To find the pressure at which BaSe (rock salt) attains a density of 5.238 g/cm³, within 0.020 g/cm³, we performed a series of PBEsol calculations with VASP. Since runs are possible only at 0, 1, 2 and 4 GPa, the answer is restricted to these values.

An initial calculation at 2 GPa yields 5.347 g/cm³.

It is known that pressure raises the density. As the current result was too high, this pointed to 1 GPa as the next setting, and the run there gave 5.234 g/cm³.

This value lies within the tolerance, so the search was complete after two runs.

An interpolation between the calculated points places the exact value of 5.238 g/cm³ at approximately 1.04 GPa.